# Matching a prescribed Young's modulus within a set of crystals that contain rubidium

This section seeks, among 9 crystals that contain rubidium, one whose Young's modulus is 18.3 GPa within 3.0 GPa. Each candidate is calculated in turn with PBEsol in VASP 6.6.1.

For each candidate, the volume per atom is already known from earlier calculations and is given in the following table.

```
candidate    structure  volume per atom (Å³)
RbKCl2          P4/mmm                 32.94
Rb3KH4           Pm-3m                 25.11
RbAg3IBrCl2     P4/mmm                 26.89
Rb2NbBiO6        Fm-3m                 13.95
Rb2ZrCl6         Fm-3m                 28.64
RbKGeF6           P3m1                 15.01
CsRbMnH6         F-43m                 17.95
Rb2MgF4         I4/mmm                 16.06
Rb2Sn2O5        P4/mmm                 16.22
```

For crystals that contain rubidium, earlier results indicate that a larger volume per atom usually comes with a lower Young's modulus. The search uses this as a guide.

A first calculation for RbAg3IBrCl2 yields 25.9 GPa.

To bring the value down, the next candidate is Rb2ZrCl6, whose volume per atom is larger at 28.64 Å³. The result is 17.4 GPa.

This crystal is therefore the one that was sought.